What we set out to find was the pressure that brought the band gap of Lu2YScO6 (R32) to 3.416 eV within 0.007 eV, using r2SCAN calculations in GPAW. The structures we used had already been relaxed with PBEsol, a different method from the one used here. Only the settings 0, 3, 6 and 12 GPa are admissible for the calculations.

To begin with we ran at 0 GPa, and the result was 3.484 eV. That first run, at the outermost setting, gave a value that was too high. Nothing lay past it, so we went the other way to 6 GPa, and the result was 3.414 eV. That was within the tolerance, so we stopped there. Interpolating between the runs, we found that exactly 3.416 eV would have been reached at about 5.83 GPa.